# Selecting from crystals of space group Pmm2 by minimum optical phonon frequency

Which of 11 crystals of space group Pmm2 has a minimum optical phonon frequency of 48.79 cm⁻¹, within 2.00 cm⁻¹? The minimum optical phonon frequency is calculated with PBEsol in GPAW 26.7.0, one candidate at a time.

The table lists the bulk modulus of every candidate, taken from earlier calculations.

\begin{tabular}{lr}
\hline
candidate & bulk modulus (GPa) \\
\hline
AlGaSbAs & 61.19 \\
Al4SbAs3 & 66.85 \\
TaNbN2 & 351.07 \\
SiGe2Pb & 56.75 \\
TiTaGe2 & 159.40 \\
Al2In2Sb3P & 54.30 \\
GaInBiAs & 48.75 \\
BaZr2PbO6 & 143.73 \\
ScCuTeO & 81.96 \\
BaHf2PbO6 & 158.58 \\
Al4Bi2SbP & 54.25 \\
\hline
\end{tabular}

Among crystals of space group Pmm2, a higher bulk modulus has mostly gone with a higher minimum optical phonon frequency in earlier results, and the choice follows this.

First: Al4SbAs3, with a minimum optical phonon frequency of 64.76 cm⁻¹. The result exceeds the target, so the search moves to a lower bulk modulus: GaInBiAs (48.75 GPa) yields 30.82 cm⁻¹. Too low. Next comes AlGaSbAs, with a higher bulk modulus of 61.19 GPa, giving 63.53 cm⁻¹. Too high, so next is Al4Bi2SbP, with its lower bulk modulus (54.25 GPa). It comes out at 34.28 cm⁻¹. The result falls short, so the search moves to a higher bulk modulus: SiGe2Pb (56.75 GPa) yields 49.59 cm⁻¹. This is the crystal that was sought, and the search ends.